The task is to find, among 10 crystals of three elements, one with a minimum direct gap of 1.39 eV to within 0.20 eV. Candidates are calculated one by one with rMS-RPBEl in VASP 6.6.1. Earlier calculations give the formation energy of every candidate, as set out in the following table.

| candidate | structure | formation energy (eV/atom) |
|---|---|---|
| Ga2BP3 | Imm2 | -0.290 |
| Al2BP3 | Imm2 | -0.432 |
| BaWO4 | I4_1/a | -2.501 |
| MgHgS2 | P3m1 | -0.731 |
| MgZnS2 | P3m1 | -1.047 |
| AlBN2 | P3m1 | -0.821 |
| Be5CdTe6 | P31m | -0.402 |
| MgSb2O6 | C2/m | -1.451 |
| In2BP3 | Imm2 | -0.057 |
| Ba2SiO4 | I4/mmm | -2.533 |

In earlier results for crystals of three elements, those with a higher formation energy have mostly shown a smaller minimum direct gap. The search makes use of this. AlBN2 is taken first. Its minimum direct gap is 5.19 eV. The result exceeds the target. The next candidate is therefore In2BP3, whose formation energy is higher at -0.057 eV/atom, and it yields 0.88 eV. Drawing a straight line through the two latest results gives a formation energy of roughly -0.147 eV/atom. Ga2BP3, with -0.290 eV/atom, is nearest among those remaining and returns 1.47 eV. As the value meets the target of 1.39 eV within the tolerance, the search ends with this crystal.